Search among 11 crystals that contain lead for one with a minimum direct gap of 1.456 eV, with a tolerance of 0.200 eV. The minimum direct gap of each candidate is calculated in turn, with GLLB-SC in GPAW. The geometries used here come from an earlier relaxation with r2SCAN. Below, each candidate with its mean atomic mass, which is known beforehand.

```
candidate           mean atomic mass (u)
BaZr2PbO6 (P4/mmm)                    62
MgPbTeSe (P3m1)                      110
SiSnPb2P4 (I-4)                       86
Pb6TeSe3S2 (P2)                      139
ZrTi2Pb3O9 (Pmm2)                     64
Mg2Pb2Te3Se (Fmm2)                   116
Si9Pb (I-4)                           46
Cs2PbCl6 (Fm-3m)                      76
SnPbO3 (R-3)                          75
CdPbTeS (R3m)                        120
ZrIn2PbO6 (R32)                       62
```

Previous data on crystals that contain lead link a higher mean atomic mass to a smaller minimum direct gap in most cases, and that steers which candidate comes next.

Mg2Pb2Te3Se is calculated first and gives 2.152 eV. Above target, so the next pick is CdPbTeS, whose mean atomic mass, 120 u, is higher. Result: 1.405 eV. Close enough to 1.456 eV. This crystal is the one, found after two runs.